The question is this. At which pressure does the volume per atom of WMoS2O2 (P-6m2) reach 13.5 Å³, within 0.1 Å³? Calculations with LDA in VASP will answer it. The choice of setting is limited. A run can be made at 0, 2, 4 and 6 GPa only.

At 0 GPa, the starting point, the value is 14.0 Å³. So far the result is too high. It is known that pressure lowers the volume per atom. The search therefore moves to 4 GPa. The value there is 13.2 Å³. A linear estimate from the last two results points to about 2.5 GPa. We take the closest setting, 2 GPa, and obtain 13.5 Å³. The result is close enough to 13.5 Å³. The search is complete after three runs.